This section seeks the biaxial strain in the (001) plane at which TiO2 (I4_1/amd) attains a strain normal to the plane of 3.317 %, to within 0.300 %, using PET-MAD-S 1.6+D3(BJ) as implemented in UPET 0.3.1. Calculations are available only at -2, -1, +1 and +2 %, so the answer can be given only in terms of these settings.

Starting at −1 %, the first run returns 1.520 %. The present value is too low. Given that a crystal that is stretched in a plane usually gets thinner across it, the appropriate step is towards −2 %, and the run at that setting returned 3.199 %. No further calculation is required, as this result already lies within the tolerance.